## Tuning the mean nearest-neighbour distance of WSeS (P-6m2) by biaxial strain in the (0001) plane

At which biaxial strain in the (0001) plane does WSeS (P-6m2) have a mean nearest-neighbour distance of 2.4654 Å, within 0.0007 Å? We answer this question with r2SCAN+D3(BJ) calculations in VASP 6.6.1. We can only run the calculations at -1, -0.5, 0, +0.5 and +1 %.

We begin with a run at +0.5 %, which gives 2.4720 Å. So far the result is too high. We know that stretching a crystal usually moves its atoms apart. This points to -0.5 %, which yields 2.4653 Å. This result, 2.4653 Å at -0.5 %, lies close enough to 2.4654 Å, and we stop after two runs. By interpolation between the runs, the value of exactly 2.4654 Å corresponds to about -0.485 %.